The aim was a density of 6.23 g/cm³ for GeTe (R3m), to within 0.01 g/cm³, by adjusting the biaxial strain in the (0001) plane. The calculations used PBEsol in VASP. The available settings are limited to -1.6, -0.8, 0, +0.8 and +1.6 %, so the answer has to be taken from among these.

At 0 %, the calculation gives 6.34 g/cm³.

At this point the result is too high. It is known that stretching a crystal usually lowers its density, so the search moves to +0.8 %. This gives 6.28 g/cm³.

Linearly, the target would be reached at about +1.47 %. The nearest setting available is +1.6 %, and it yields 6.23 g/cm³.

This lies within the tolerance, so the search ends here.